Target for La2LuAlO6 (C2/m): a transverse strain of -0.51 %, within 0.05 %. I vary the strain along [001] under uniaxial stress and calculate each setting with r2SCAN in VASP 6.6.1. Runs are possible at -1.6, -0.8, +0.8 and +1.6 % only, so I have to work with those points.

Starting point: -1.6 %, giving 0.55 %. A crystal that is stretched in one direction usually shrinks across it. With the current value too high, that points me to -0.8 %, and the run there gives 0.27 %.

From a straight line through the last two runs the target should lie at about +1.43 %. At +1.6 %, the closest I can use, I get -0.50 %. That is within the tolerance. At +1.6 % the value is -0.50 %, reached after three runs.

Below is each run from the steps above, kept in the order I carried them out.

```
strain (%)	transverse strain (%)
-1.6	0.55
-0.8	0.27
1.6	-0.50
```